The aim was to find the biaxial strain in the (0001) plane for which Ga2TeSe (P-3m1) has a minimum direct gap of 0.383 eV, to a tolerance of 0.030 eV. Calculations were carried out with PBE+D3(BJ) in VASP. Runs are available at -2, -1, 0 and +1 % and at no other settings.

The first run was performed at -2 % and gave 0.763 eV. An extreme setting was used for the first run, and its value exceeded the target. The remaining candidates therefore all lay to one side of it. Moving to 0 % gave 0.381 eV. With this value inside the tolerance, the search was concluded. Interpolating the results, a value of exactly 0.383 eV would be expected at approximately -0.01 %.